## Search over pressure for a target density in AgSbTeO (P3m1)

We run VASP 6.6.1 with PBE+D3(BJ) at several values of the pressure until the density of AgSbTeO (P3m1) lies within 0.05 g/cm³ of 8.28 g/cm³. We restrict the calculations to the settings 0, 2, 4 and 6 GPa, since the setup admits no others.

We begin with a run at 0 GPa. It gives 7.33 g/cm³. The current value is too low. Since pressure raises the density, the search moves to 4 GPa, which gives 7.89 g/cm³. A linear estimate from the last two runs places the target near 6.8 GPa. We run at 6 GPa, the closest setting available, and obtain 8.25 g/cm³. That meets the tolerance, so no further run is needed.

The table that follows gives the complete list of runs, ordered as we perform them.

\begin{tabular}{lr}
\hline
pressure (GPa) & density (g/cm³) \\
\hline
0 & 7.33 \\
4 & 7.89 \\
6 & 8.25 \\
\hline
\end{tabular}